We searched for the pressure at which the mean nearest-neighbour distance of V4CN3 (P3m1) equals 1.886 Å to within 0.001 Å. All runs used PBE as implemented in VASP 6.6.1. Only the settings 0, 1.5, 3 and 4.5 GPa can be computed.

At 0 GPa, the first calculation gave 1.890 Å. So far the result is too high. It is known that pressure usually brings the atoms closer together. The search therefore moves to 3 GPa. There the value is 1.882 Å. The last two runs define a straight line that meets the target at roughly 1.5 GPa. The nearest setting we could use was 1.5 GPa, and it gave 1.886 Å. This lies within the tolerance of the target value. No further runs are needed.